Target: volume per atom of KLiNb2O6 (R3) equal to 15.191 Å³, within 0.030 Å³. The biaxial strain in the (0001) plane needed is found from PBE calculations in VASP. Calculations can be carried out at -3, -2, -1 and 0 % and at no other settings.

The search begins at 0 %, which gives 15.573 Å³. The value so far is too high. Since stretching a crystal usually gives it more volume, the next setting was taken on the side this indicates: -1 %, which gave 15.380 Å³. The linear estimate is about -2.0 %. Nearest setting: -2 %. Result: 15.185 Å³. This meets the target of 15.191 Å³ within the tolerance. No further runs were made.